The aim is to find the biaxial strain in the (0001) plane that brings the minimum direct gap of SiO2 (P6_322) to 6.08 eV, within 0.01 eV. We answer this with rSCAN in Quantum ESPRESSO. The geometries stem from an earlier relaxation at the PBE level. The available settings are limited to -1.2, 0, +1.2 and +2.4 %.

Our starting point is 0 %, with a result of 6.02 eV. Since one run alone does not reveal the direction and the value is too low, we try +2.4 % next and obtain 5.94 eV.

A linear estimate from the last two runs places the target near -1.8 %. We run the closest available setting, -1.2 %, and obtain 6.07 eV. The search therefore ends after three runs, since the result falls within the tolerance.

The next table records the complete sequence of runs described in this section, in the order in which we made them.

| strain (%) | minimum direct gap (eV) |
|---|---|
| 0 | 6.02 |
| 2.4 | 5.94 |
| -1.2 | 6.07 |